This section searches 11 crystals of space group P4mm for a minimum direct gap of 0.9 eV within 0.1 eV, calculating one candidate after another with r2SCAN in VASP 6.6.1.

The formation energy of each candidate is known from earlier calculations and is listed below.

```
candidate  formation energy (eV/atom)
BaTiO3                         −3.455
Ba2ZrTiO6                      −3.515
BaCd2AsP                       −0.643
NaSn2BiO6                      −1.667
BaNbNO2                        −2.577
K2Cu2TeSe                      −0.670
Ti2GePbO6                      −2.491
NaPb2BiO6                      −1.119
Ti2SnPbO6                      −2.544
NaHf2BiO6                      −2.913
Ti2SiPbO6                      −2.486
```

Rule from earlier results, limited to crystals of space group P4mm: a higher formation energy mostly goes with a smaller minimum direct gap. This rule guides the choice.

The first candidate is Ti2GePbO6, with a minimum direct gap of 2.7 eV. Since the value lies above the target, BaCd2AsP is chosen for its higher formation energy of −0.643 eV/atom. It yields 0.8 eV. The tolerance is met, and this crystal is the one looked for. The search took two runs.